Which of 8 crystals that contain chlorine has a minimum direct gap of 1.7 eV, within 0.2 eV? We calculated the minimum direct gap with PBEsol+D3 in SIESTA 5.4.2, one candidate at a time. These calculations were performed on structures relaxed earlier with PBEsol. The following table gives the known mean atomic mass of each candidate.

```json
[
  {"candidate": "CsRbPb2Cl6", "structure": "Pmn2_1", "mean atomic mass (u)": 84.55},
  {"candidate": "Cs2Pb2Br3Cl3", "structure": "P-4m2", "mean atomic mass (u)": 102.63},
  {"candidate": "Na2MgCl4", "structure": "Pbam", "mean atomic mass (u)": 30.30},
  {"candidate": "LiH2ClO", "structure": "Cmcm", "mean atomic mass (u)": 12.08},
  {"candidate": "MgAg6Cl8", "structure": "Fm-3m", "mean atomic mass (u)": 63.67},
  {"candidate": "Cs2Sr2Br3Cl3", "structure": "P-4m2", "mean atomic mass (u)": 78.71},
  {"candidate": "Cs2Sn2Br3Cl3", "structure": "P-4m2", "mean atomic mass (u)": 84.93},
  {"candidate": "Cs2Ge2Br3Cl3", "structure": "P-4m2", "mean atomic mass (u)": 75.71}
]
```

Earlier results for crystals that contain chlorine show that those with a higher mean atomic mass mostly have a smaller minimum direct gap. This trend was used to guide the choice among the candidates. We began with CsRbPb2Cl6, for which the minimum direct gap is 3.3 eV. With the value above the target, the search moved to Cs2Pb2Br3Cl3, a crystal with a higher mean atomic mass (102.63 u), which gives 1.6 eV. The search concludes with Cs2Pb2Br3Cl3, whose value of 1.6 eV meets the target after two runs.